**The effective electron mass of crystals that contain caesium and the closest match to a target**

The task is to find, among 10 crystals that contain caesium, one with an effective electron mass of 0.907 mₑ within 0.030 mₑ. Candidates are calculated one by one with LDA in CP2K.

The table gives the band gap of the candidates, known from earlier calculations.

| candidate | structure | band gap (eV) |
|---|---|---|
| CsLaTe2 | R-3m | 1.33 |
| Cs2In2Br3Cl3 | Fmm2 | 0.50 |
| Cs2HgSnTe4 | I-42m | 0.53 |
| Cs2Ga2Br3Cl3 | Fmm2 | 0.60 |
| Cs2TiAg2Te4 | P4_2/mcm | 0.81 |
| CsCl | rock salt | 4.75 |
| CsKS | half-Heusler | 2.03 |
| Cs2Al2Br3Cl3 | Fmm2 | 1.18 |
| Cs2TiAg2S4 | P4_2/mcm | 1.37 |
| Cs2TiAg2Se4 | P4_2/mcm | 1.16 |

For crystals that contain caesium, earlier results link a larger band gap to a larger effective electron mass in most cases. The choice of the next candidate follows this trend.

Starting with Cs2TiAg2Se4, the result is 0.865 mₑ.

This is too low, so the next candidate has a larger band gap: CsLaTe2, at 1.33 eV. It gives 0.480 mₑ.

For CsLaTe2, the result moved the wrong way. The band gap is therefore not the only guide. Since the value lies below the target, CsKS is chosen next for its larger band gap of 2.03 eV. It yields 0.898 mₑ.

Its result meets the target of 0.907 mₑ within the tolerance, and the search among the crystals ends.